To find at which pressure the mean nearest-neighbour distance of InN (zinc blende) comes to 2.109 Å, within 0.003 Å, we ran calculations with vdW-DF-C09 in SIESTA. The available settings are limited to 0, 5, 10 and 15 GPa, and no runs are possible between or beyond them.

The first run, at 0 GPa, gives 2.179 Å.

The value so far is too high. Since pressure usually brings the atoms closer together, the next run moves to 5 GPa, which gives 2.153 Å.

A linear estimate from the last two runs puts the target at about 13.5 GPa. We run the nearest available setting, 15 GPa, and get 2.110 Å.

That is within the accepted range of the target, so the search finishes here.